This search covers 12 crystals that contain gallium. The goal is a band gap of 1.157 eV within 0.100 eV, and we calculate candidates one at a time using HSEsol in VASP. Before these calculations, all structures were relaxed with HSE06.

Below is the mean atomic mass for all candidates, known before the search starts.

```
candidate,structure,mean atomic mass (u)
AlGa2Ag3S6,P31c,56.9
GaCuTe2,I-42d,97.1
GaBiO3,Cm,65.3
GaInCu2S4,I-42m,55.0
Al4GaAsP4,Cm,37.6
GaInCd4Ag2Se8,Amm2,92.6
AlGaCu2Te4,Pc,91.8
GaSiO3,P-31m,29.2
Ga2O3,Pbcn,37.5
AgGaS2,I-42d,60.4
AlGaCu2Te4,I-4,91.8
GaCd2AgSe4,I-42m,89.8
```

In earlier results for crystals that contain gallium, the ones whose mean atomic mass is higher mostly have a band gap that is smaller, so the mean atomic mass is a useful guide here.

First up is AlGa2Ag3S6, with a band gap of 1.997 eV.

The value lies above the target, and GaBiO3, whose mean atomic mass of 65.3 u is higher, is tried next. The result is 3.327 eV.

This time the rule of thumb did not hold: GaBiO3 took us further from the target. So the mean atomic mass is not all that matters here. The search goes on. Being too high, this points towards a higher mean atomic mass. The candidate GaCuTe2, with a mean atomic mass of 97.1 u, gives 1.230 eV.

That matches the target of 1.157 eV, and the search ends after three runs.